### HfTiN2 (Pmmn): biaxial strain in the (001) plane required for a given density

We look for the biaxial strain in the (001) plane at which HfTiN2 (Pmmn) has a density of 10.03 g/cm³, within 0.02 g/cm³. The runs use PET-MAD-S 1.6 in UPET. The calculations are restricted to the settings -3, -2, -1 and 0 %.

At 0 %, the first run yields 9.88 g/cm³.
The current result is too low. It is known that stretching a crystal usually lowers its density. The search therefore moves to -1 %, which yields 10.02 g/cm³.
The result lies within the tolerance, and the search stops here, after two runs.